This section identifies a crystal among 13 crystals that contain chromium whose formation energy equals -1.717 eV/atom within 0.040 eV/atom. Each candidate is calculated in turn with PBE in GPAW 26.7.0. Earlier calculations give the following values of mean nearest-neighbour distance for the candidates.

```
candidate,mean nearest-neighbour distance (Å)
Li2CrCoP2 (P-4m2),2.3930
V2CrFe (P4/mmm),2.4998
Cr2S3 (R-3),2.3891
TiCr2Si6 (C222),2.4765
CrGeTe2 (Pnnm),2.8732
Ti2CrSi6 (C222),2.5084
Nb3Cr3Ga2 (Pmm2),2.4578
ZrCrAgTe4 (P2/m),2.8254
TiCrP (P-62m),2.4062
CrInO3 (R3c),2.0206
TiCrSb (P-62m),2.6829
Cr6AlSi (Pm-3),2.3138
MnCrP (P4/nmm),2.3037
```

In earlier results for crystals that contain chromium, crystals with a larger mean nearest-neighbour distance mostly show a higher formation energy. The search relies on this trend.

We start with Nb3Cr3Ga2 and obtain a formation energy of -0.021 eV/atom.

Since the result is too high, the next candidate has a smaller mean nearest-neighbour distance. MnCrP (2.3037 Å) gives -0.411 eV/atom.

The value exceeds the target. We therefore choose CrInO3, whose mean nearest-neighbour distance is smaller at 2.0206 Å, and obtain -1.697 eV/atom.

The crystal thus meets the target of -1.717 eV/atom, and no further candidate is needed.